The target is a minimum direct gap of 2.158 eV for CdZnS2 (P-4m2), with a tolerance of 0.004 eV. The biaxial strain in the (110) plane is varied between runs, each calculated with G0W0@PBE in VASP. The structures used here are those obtained earlier by relaxation with PBE. At settings other than -1, -0.5, 0, +0.5 and +1 %, no runs could be done.

At 0 %, the first calculation yields 2.198 eV. This value is too high. Since a single run does not indicate in which direction to proceed, a second run is made at +0.5 %. It gives 2.158 eV. Since this value satisfies the tolerance, the search terminates after two runs.